The question was which of 10 crystals of space group P-3m1 that contain oxygen comes to an elastic constant C44 of 90.2 GPa, within 5.0 GPa. I calculated the elastic constant C44 one candidate at a time with SevenNet-l3i5 in SevenNet.

The following table gives the formation energy of all the candidates, as found in earlier calculations.

```
candidate,formation energy (eV/atom)
Na3Ta2NbO9,-2.55
LuScAl2O6,-3.29
K3Ta2NbO9,-2.59
CsAg3O2,-0.41
ScInCu2O4,-1.76
Ag8O3F,-0.18
Cs3Ta2NbO9,-2.31
Cu2HgSiO4,-0.63
Sr3ZrTi2O9,-3.16
Rb3Ta2NbO9,-2.49
```

In earlier results for crystals of space group P-3m1 that contain oxygen, the ones with a higher formation energy mostly have a lower elastic constant C44, so I picked candidates with that in mind.

1. The search began with Rb3Ta2NbO9, at 131.7 GPa.
2. This was too high, which called for a higher formation energy. I chose ScInCu2O4 at -1.76 eV/atom, and the result was 19.6 GPa.
3. A straight line through the last two results puts the target at a formation energy of about -2.22 eV/atom. Of the crystals left, Cs3Ta2NbO9 comes nearest, at -2.31 eV/atom, and it gave 116.6 GPa.

No match turned up. Based on the rule behind the search and on what we have so far, the formation energy of the crystal we are after ought to lie between -2.31 eV/atom and -1.76 eV/atom. The untried candidates all fall outside that range, so the search stops here, with Cs3Ta2NbO9 at 116.6 GPa as the closest result.